Here we search 12 crystals of space group F-43m that contain iron for one whose degree of spin polarisation near the Fermi level comes to 30.40 % within 3.00 %. Calculations with PBE in GPAW 26.7.0 are run for one candidate at a time. For each candidate we already know the mean atomic mass, as the following table shows.

```
candidate,mean atomic mass (u)
HfNbFe4,82
TiNbFe4,61
Fe2NiSi,50
ZrNbFe4,68
SrCaZrFeO6,37
FeCoNi2,58
MnGaFePt,94
SrZrTiFeO6,38
VFeCoSi,48
ScNbFe4,60
VFeCoGe,60
AlFeNiRu,61
```

A useful guide here comes from earlier results for crystals of space group F-43m that contain iron. In these, a higher mean atomic mass is mostly found together with a lower degree of spin polarisation near the Fermi level, and we chose candidates accordingly.

The calculation for FeCoNi2, the first candidate, gives 70.28 %.

Since we are above the target, we look for a higher mean atomic mass. For ZrNbFe4 it is 68 u, and the result is 31.48 %.

That matches the target of 30.40 %, and so this crystal is the one sought. The search took two runs in total.